Search among 10 crystals of space group C2/m for a formation energy of −0.73 eV/atom (tolerance 0.10 eV/atom). Each candidate run separately, PBEsol in SIESTA.

Mean nearest-neighbour distance for each candidate, from earlier calculations:

| candidate | mean nearest-neighbour distance (Å) |
|---|---|
| CoCu2 | 2.423 |
| CoCu | 2.407 |
| CuRu | 2.484 |
| YSc6InN8 | 2.232 |
| TiMo2SnSe8 | 2.559 |
| Sc5AlN6 | 2.185 |
| Si5Pb | 2.401 |
| Hf2SiGeO8 | 1.877 |
| NbV2Te6 | 2.660 |
| Hf7NbN8 | 2.227 |

The choice of candidates relies on earlier results for crystals of space group C2/m, in which a larger mean nearest-neighbour distance has mostly come with a higher formation energy.

Began with Hf2SiGeO8, which gives −2.83 eV/atom. To bring the result up, Si5Pb is calculated next, with a larger mean nearest-neighbour distance of 2.401 Å. It gives 0.20 eV/atom. Estimate by straight line: mean nearest-neighbour distance ≈ 2.240 Å. Next YSc6InN8 (2.232 Å): −2.01 eV/atom. Result of the search: none. The target was −0.73 eV/atom, and the results together with the guiding rule narrowed the mean nearest-neighbour distance of the wanted crystal to the range 2.232 Å to 2.401 Å. The untried candidates all lie outside it. Of the three runs made, the one for Si5Pb came nearest, with 0.20 eV/atom.